For 13 single layers, the aim was to find one with an ionisation energy of 5.55 eV, within 0.08 eV. The ionisation energy was obtained one candidate at a time, with PBE+D3(BJ) in the unnamed plane-wave code.

The table below gives the band gap for each candidate, as obtained in earlier calculations.

```
candidate	band gap (eV)
BiSb5Te9	0.780
WMo2S6	1.709
Sb2TeSeS	0.929
GeSn2Se6	0.478
Li3AlGa2S6	2.749
CaPb3I8	2.797
CaHBr	4.241
PtSnS4	1.225
CaBiS2F	0.783
MgCdCl4	4.226
PbO	2.683
Zr3HfSe8	0.392
In2SeS	1.741
```

In the search, use was made of earlier results for single layers, which show that a higher ionisation energy is mostly found together with a larger band gap.

A value of 5.82 eV was obtained for GeSn2Se6, the first candidate.

The result exceeded the target, and Zr3HfSe8, whose band gap was 0.392 eV, was chosen for its smaller band gap. It gave 5.52 eV.

With this value the target of 5.55 eV is reached within the tolerance, and this crystal was taken as the answer after two runs.